We look for the biaxial strain in its plane that brings the ionisation energy of Bi3SbTe6 (single layer) to 5.377 eV (tolerance 0.009 eV), calculating with LDA in SIESTA. The choice is limited to 0, +0.8, +1.6 and +3.2 %. Settings in between can't be run.

We start at +1.6 % and get 5.473 eV.
The value is above the target. To see which way the setting acts, we try 0 % and get 5.380 eV.
That matches 5.377 eV within the tolerance, so no more runs are needed.